## Finding the biaxial strain in the (0001) plane that gives MgCdSn2O6 (R3) a chosen in-plane stress

At which biaxial strain in the (0001) plane does the in-plane stress of MgCdSn2O6 (R3) reach 4.77 GPa, within 0.60 GPa? Calculations with PBE in VASP 6.6.1 answer this. Calculations are available only at the following settings: -2, -1, +1 and +2 %.

We start at +2 % and obtain 5.99 GPa. The value so far is too high. Since more stretching needs more tensile stress, the next setting should lie on the side this indicates, so we try +1 %. It gives 3.08 GPa. The results for +1 % and +2 % enclose the target of 4.77 GPa. These two settings are neighbours, so there is nothing in between to try, and neither result lies within the tolerance. The closest result is the one for +2 %, namely 5.99 GPa. On a straight line between the two, the target corresponds to roughly +1.6 %.